To determine at which pressure the volume per atom of Be2C (antifluorite) comes to 6.35 Å³ (within 0.03 Å³), we performed a series of r2SCAN calculations with VASP. Runs can be carried out only at 0, 5, 10, 15 and 20 GPa, with no intermediate settings.

At 0 GPa, the initial run returns 6.76 Å³. It is known that pressure lowers the volume per atom. As the value reached so far is too high, the search moves to the side this points to, where 10 GPa gives 6.46 Å³.

From a straight line through the last two points, the target should lie at roughly 13.7 GPa. The run at 15 GPa, the nearest setting available, yields 6.33 Å³. Since this is within the tolerance, the search is complete after three runs.